Finding the biaxial strain in the (0001) plane that gives GaAlN2 (R3m) a chosen bulk modulus

At which biaxial strain in the (0001) plane does the bulk modulus of GaAlN2 (R3m) come to 209.6 GPa, within 2.0 GPa? This is answered with PBEsol in Quantum ESPRESSO 7.5. The available runs are limited to -1.6, -0.8, 0, +0.8 and +1.6 %.

The first setting is 0 %. It gives 195.3 GPa. This is below the target. A second run, at +1.6 %, is needed to find the direction. It gives 175.2 GPa.

A linear estimate from the last two runs puts the target near -1.14 %. The closest available setting is -0.8 %, which gives 205.7 GPa. The target is not yet reached, though the step went the right way. The next run at -1.6 % gives 216.3 GPa. Neither -1.6 % nor -0.8 % reaches 209.6 GPa within the tolerance, though the target lies between their results. These two settings are neighbours, so no setting fits. Of the two, -0.8 % is closer, with 205.7 GPa. A straight line through both results meets the target near -1.09 %.